Our target is a transverse speed of sound of 1.6 km/s, within 0.1 km/s, among 8 crystals that contain sulfur. The transverse speed of sound is calculated one crystal at a time with PET-OMat-S in UPET 0.3.1. We start from known values. Earlier calculations give the following volumes per atom:

| candidate | structure | volume per atom (Å³) |
|---|---|---|
| ZnCdSeS | P3m1 | 24.878 |
| Cd3Hg2Se3S2 | R3m | 28.712 |
| Ti6FeTeS | P-6 | 15.961 |
| CdCuS2 | P3m1 | 21.545 |
| Cu2GeTeS2 | Imm2 | 21.328 |
| Pb4SeS3 | Pm-3m | 27.870 |
| MgCd2Se2S | Cmc2_1 | 27.502 |
| SiGe2SnS8 | C2 | 25.701 |

Earlier results give a guide for crystals that contain sulfur: when the volume per atom is larger, the transverse speed of sound is mostly lower.

Our first calculation, for SiGe2SnS8, gives 2.1 km/s. That is too high, so next we take a crystal with a larger volume per atom: Cd3Hg2Se3S2, whose volume per atom is 28.712 Å³. It gives 1.6 km/s. That is within the tolerance, so the search is over.